The aim is to find the pressure at which the band gap of H5C9SClO (P-1) reaches 1.91 eV, within 0.02 eV. This is determined by calculations with HSE06+D3 in VASP 6.6.1. No settings other than 0, 2, 4 and 8 GPa are accessible to calculation.

At 0 GPa, the first run yields 2.07 eV.

At the limit of the range the value obtained was higher than required. The search therefore moves inward to 4 GPa, for which the calculation gives 1.86 eV.

The target is enclosed by the runs at 0 GPa and 4 GPa. The setting 2 GPa lies between them and gives 1.94 eV.

No available setting met the tolerance. The target of 1.91 eV lies between the results for the neighbouring settings 2 GPa and 4 GPa, but neither falls within the tolerance. The closer of the two is 2 GPa, with 1.94 eV. Linear interpolation between the two results places the target at about 2.8 GPa.

The table below lists each run in the sequence in which it was performed.

| pressure (GPa) | band gap (eV) |
|---|---|
| 0 | 2.07 |
| 4 | 1.86 |
| 2 | 1.94 |